### Finding the pressure at which Sc2Ge2O7 (C2/m) reaches a target density

For Sc2Ge2O7 (C2/m), which pressure brings the density to 4.124 g/cm³? We accept a result within 0.020 g/cm³. Calculations are done with BEEF-vdW, using VASP. The setting is limited to a fixed set. It can take 0, 3, 6, 9 and 12 GPa, and nothing in between.

At 12 GPa, the first run gives 4.384 g/cm³. We try 9 GPa next, because the value is too high and pressure raises the density. The run gives 4.300 g/cm³. The last two runs define a straight line. It meets the target at roughly 2.7 GPa. At 3 GPa, the nearest setting, we get 4.130 g/cm³. So 3 GPa is the answer. It gives 4.130 g/cm³, which meets the target of 4.124 g/cm³.